Tuning the mean nearest-neighbour distance of ZrTi5N6 (C2/m) by changing the biaxial strain in the (001) plane

The task: find the biaxial strain in the (001) plane at which ZrTi5N6 (C2/m) has a mean nearest-neighbour distance of 2.108 Å, give or take 0.001 Å. Calculations with SevenNet-l3i5, run in SevenNet 0.13.0, will answer it. Before you choose, check which settings are available. The calculations exist only for -2, -1, 0, +1 and +2 %.

Starting at -2 %, the result is 2.096 Å. So far the value is too low. Since stretching a crystal usually moves its atoms apart, the next setting should lie on the side this points to, so we try 0 %. It gives 2.108 Å. We are now within the tolerance, which ends the search after two runs.